Finding the pressure at which SrTi2PbO6 (Pmm2) attains a chosen change in volume per atom

I sought the pressure at which the change in volume per atom of SrTi2PbO6 (Pmm2) reaches -14.15 % within 0.30 %, using PBE calculations in GPAW. Calculations can be carried out only at the following settings: 4, 8, 12 and 16 GPa.

I began at 4 GPa and obtained -11.54 %. Starting from an extreme setting gave a value that was too high. With every remaining setting on one side, 12 GPa was tried next, and the result was -15.95 %. A linear estimate from the last two runs places the target near 8.7 GPa. I therefore ran at 8 GPa, the closest setting available, and obtained -14.04 %. The result agrees with the target within the tolerance, and the search was complete after three runs.

The complete sequence of runs described above is listed in the following table.

```
pressure (GPa)  change in volume (%)
4                             -11.54
12                            -15.95
8                             -14.04
```